The task is to find a crystal with a minimum direct gap of 0.57 eV, within 0.08 eV. There are 10 crystals of space group Pmc2_1 to choose from. We calculate them one by one with PBE in CP2K. We did not relax the structures again. They had been relaxed with PBEsol before.

The table gives the known mean atomic mass of each candidate.

| candidate | mean atomic mass (u) |
|---|---|
| SrTaNO2 | 62.91 |
| HfWO5 | 63.19 |
| MgSnO2 | 43.75 |
| WSnO5 | 54.65 |
| Pb2TeSe | 155.24 |
| GaInN2 | 53.14 |
| Cd2TeSe | 107.85 |
| MgZnO2 | 30.42 |
| AlBN2 | 16.45 |
| NbGaO4 | 37.77 |

The mean atomic mass helps us here. In earlier results for crystals of space group Pmc2_1, crystals with a higher mean atomic mass mostly had a smaller minimum direct gap. We start with HfWO5. The result is 2.61 eV. This lies above the target. So we move to a higher mean atomic mass. Cd2TeSe has 107.85 u and gives 0.60 eV. It is within the tolerance, so the search ends with this crystal.